The task was to set the biaxial strain in the (110) plane so that Al2Pt (antifluorite) had a density of 7.85 g/cm³, within 0.01 g/cm³. Calculations with r2SCAN in the unnamed plane-wave code answered it. Runs were possible only at 0, +1.5, +3 and +4.5 %.

The first run was at 0 %. It gave 8.04 g/cm³. The current value was too high. The next step followed from the fact that stretching a crystal usually lowers its density. We chose +1.5 %. It gave 7.95 g/cm³. The linear estimate from the last two runs was about +3.2 %. The nearest setting we could use was +3 %. There the value was 7.89 g/cm³. From the last two runs, a straight line gave about +4.0 %. We took +4.5 %, the closest available. It gave 7.85 g/cm³. The result was close enough to the target of 7.85 g/cm³. The search ended after four runs.